Calculations with PBEsol in VASP are used to determine the pressure at which the density of In7Au4Sb (Amm2) equals 10.336 g/cm³, within a tolerance of 0.020 g/cm³. Calculations can be carried out only at the following settings: 0, 1, 2, 3 and 4 GPa.

At 1 GPa, the calculation yields 10.158 g/cm³. The value obtained so far is too low. Since pressure raises the density, the next run uses 3 GPa, which gives 10.407 g/cm³. According to a straight line through the last two points, the target lies at roughly 2.4 GPa. At 2 GPa, the nearest available setting, the value is 10.286 g/cm³. Since 2 GPa and 3 GPa are neighbouring settings whose results bracket the target of 10.336 g/cm³, and neither result is within the tolerance, no available setting satisfies the condition. The nearest result is 10.286 g/cm³, obtained with 2 GPa. By linear interpolation the target corresponds to about 2.4 GPa.